# Selection of point defects in crystals that contain scandium by defect formation energy

To find which of 14 point defects in crystals that contain scandium came to a defect formation energy of 1.61 eV, within 0.20 eV, candidates were calculated singly in UPET with PET-MAD-S 1.6. Below, each candidate is listed with its outward shift of the neighbours, taken from earlier calculations.

```json
[
  {"candidate": "Sc3Al2N5", "crystal structure": "C2/m", "defect": "Al-on-Sc antisite (site 1 of 2), cell of 30 atoms", "mean outward shift of neighbours (Å)": -0.088},
  {"candidate": "YSc2In2N5", "crystal structure": "R3m", "defect": "N vacancy (next to 3 In and 3 Sc), cell of 29 atoms", "mean outward shift of neighbours (Å)": 0.035},
  {"candidate": "ScAlGaInO6", "crystal structure": "R3", "defect": "Al-on-In antisite, cell of 40 atoms", "mean outward shift of neighbours (Å)": -0.164},
  {"candidate": "ScVB4", "crystal structure": "Pmmm", "defect": "B vacancy (site 1 of 2), cell of 23 atoms", "mean outward shift of neighbours (Å)": 0.044},
  {"candidate": "YSc6InN8", "crystal structure": "Cmmm", "defect": "N vacancy (next to 1 In and 5 Sc), cell of 31 atoms", "mean outward shift of neighbours (Å)": 0.032},
  {"candidate": "Sc2AlInN4", "crystal structure": "Pmmm", "defect": "In vacancy, cell of 31 atoms", "mean outward shift of neighbours (Å)": 0.100},
  {"candidate": "Sc2ZnAl", "crystal structure": "Heusler", "defect": "Zn vacancy, cell of 31 atoms", "mean outward shift of neighbours (Å)": -0.039},
  {"candidate": "Sr2Sc2As2C", "crystal structure": "P-6m2", "defect": "C vacancy, cell of 27 atoms", "mean outward shift of neighbours (Å)": 0.328},
  {"candidate": "ScNbSi2", "crystal structure": "Pmc2_1", "defect": "Si vacancy (next to 4 Nb, 3 Sc and 2 Si), cell of 31 atoms", "mean outward shift of neighbours (Å)": -0.028},
  {"candidate": "ScAlAg2", "crystal structure": "Heusler", "defect": "Ag vacancy, cell of 31 atoms", "mean outward shift of neighbours (Å)": -0.130},
  {"candidate": "Sc3AlCu2", "crystal structure": "P4/mmm", "defect": "Sc vacancy (8-fold site), cell of 23 atoms", "mean outward shift of neighbours (Å)": 0.034},
  {"candidate": "Sc2GaBi3", "crystal structure": "P-6m2", "defect": "Bi vacancy (6-fold site), cell of 23 atoms", "mean outward shift of neighbours (Å)": 0.182},
  {"candidate": "YSc2AlN4", "crystal structure": "P2/m", "defect": "N vacancy (next to 1 Al, 3 Sc and 2 Y), cell of 31 atoms", "mean outward shift of neighbours (Å)": 0.046},
  {"candidate": "ScAl2", "crystal structure": "cubic Laves", "defect": "Al vacancy, cell of 23 atoms", "mean outward shift of neighbours (Å)": -0.074}
]
```

In earlier results for point defects in crystals that contain scandium, those with a larger outward shift of the neighbours tended to have a higher defect formation energy. Candidates were chosen with this in mind.

The search began with the Si vacancy in ScNbSi2, which gave 2.30 eV.

The value lay above the target, so the Al vacancy in ScAl2, with a smaller outward shift of the neighbours (-0.074 Å), followed. It gave 1.00 eV.

From the last two results, a straight line gave an outward shift of the neighbours of about -0.052 Å for the target. The Zn vacancy in Sc2ZnAl, at -0.039 Å, was the nearest remaining crystal and gave 1.57 eV.

As this crystal met the target of 1.61 eV, it was taken as the result of the search.